For 13 crystals of space group P4/mmm that contain oxygen I look for a band gap of 1.91 eV, allowing 0.10 eV. The band gap is calculated in VASP with LDA, one candidate after another. For each candidate, the table gives its formation energy from earlier calculations.

```json
[
  {"candidate": "Rb2TaNbO6", "formation energy (eV/atom)": -2.94},
  {"candidate": "Ba3ZrHf2O9", "formation energy (eV/atom)": -3.79},
  {"candidate": "Ca2ZrPbO6", "formation energy (eV/atom)": -2.67},
  {"candidate": "TiCrPb2O6", "formation energy (eV/atom)": -2.27},
  {"candidate": "Ca6SiGeO2", "formation energy (eV/atom)": -1.78},
  {"candidate": "Ba2TiNbO6", "formation energy (eV/atom)": -3.43},
  {"candidate": "TiTaPb2O6", "formation energy (eV/atom)": -2.58},
  {"candidate": "MgZnO2", "formation energy (eV/atom)": -2.38},
  {"candidate": "SrCaTi2O6", "formation energy (eV/atom)": -3.56},
  {"candidate": "Ca2TiMnO6", "formation energy (eV/atom)": -3.06},
  {"candidate": "LaScAl2O6", "formation energy (eV/atom)": -3.54},
  {"candidate": "La2ScGaO6", "formation energy (eV/atom)": -3.41},
  {"candidate": "SrNbSO2", "formation energy (eV/atom)": -2.60}
]
```

For crystals of space group P4/mmm that contain oxygen, earlier results show that a smaller band gap mostly comes with a higher formation energy. This guides my choice among the candidates. I start with Ba3ZrHf2O9 and obtain 3.32 eV. To bring the value down I take Ca2TiMnO6, whose formation energy of −3.06 eV/atom is higher. It yields 0.00 eV. From the last two results, a straight line points to a formation energy of about −3.48 eV/atom. I take Ba2TiNbO6, whose formation energy of −3.43 eV/atom is the closest remaining, and get 0.00 eV. The result stays under the target, so the next candidate should have a lower formation energy. For SrCaTi2O6, with −3.56 eV/atom, I get 1.81 eV. The search is complete after four runs, since this is the crystal sought.